### Matching a required shear modulus within a set of crystals of space group I4_1md

Among 10 crystals of space group I4_1md, the search looks for one with a shear modulus of 79 GPa, within 4 GPa. Each candidate is calculated separately with PET-OMat-S in UPET 0.3.1.

Earlier calculations provide the volume per atom for the candidates as follows.

| candidate | volume per atom (Å³) |
|---|---|
| VGeO4 | 10.01 |
| B2TeS2 | 17.06 |
| NbN | 11.12 |
| TiMoC | 12.94 |
| TiNbCN | 10.63 |
| HfVO4 | 11.52 |
| NbP | 16.15 |
| NbAs | 17.87 |
| WMoC | 12.64 |
| ScTaO4 | 12.16 |

In crystals of space group I4_1md, the shear modulus is mostly lower when the volume per atom is larger, as earlier results show. The search uses this trend to pick candidates.

Calculation of TiNbCN comes first and gives 165 GPa. The result is too high, so the next candidate has a larger volume per atom: B2TeS2, with 17.06 Å³. It gives 56 GPa. Drawing a straight line through the last two results places the target near a volume per atom of 15.70 Å³. Next is NbP (16.15 Å³), which gives 107 GPa. Result of the search: no match. Over three runs, the computed values together with the search rule have placed the expected volume per atom between 16.15 Å³ and 17.06 Å³, and no untried candidate is in that range. The closest value obtained is 56 GPa for B2TeS2.